Among 9 crystals that contain oxygen, we want the one whose band gap lies within 0.20 eV of 4.95 eV. We calculate the band gap for one candidate at a time with rSCAN, using VASP. Structural relaxation was done separately, with r2SCAN+D3(BJ), ahead of the calculations reported here.

Each candidate's mean atomic mass is known beforehand and appears in the table below.

| candidate | structure | mean atomic mass (u) |
|---|---|---|
| NiO2 | CdI2 type | 30.23 |
| ZnSn5O6 | Pm | 62.91 |
| Bi2SeO5 | Aem2 | 72.12 |
| MgSn5O6 | Pm | 59.49 |
| ZrO2 | R-3m | 41.07 |
| CdSn5O6 | Pm | 66.83 |
| NbCl3O | P4_2/mnm | 43.05 |
| HO | P4_12_12 | 8.50 |
| CuSn5O6 | Pm | 62.76 |

In earlier results for crystals that contain oxygen, candidates with a higher mean atomic mass mostly showed a smaller band gap. That trend guides the selection here.

1. We start with NbCl3O. It gives 2.71 eV.
2. That is below the target, so the next candidate should have a lower mean atomic mass: HO, whose mean atomic mass is 8.50 u. It gives 4.85 eV.

This is close enough to the target, and the search among the candidates ends here after two runs.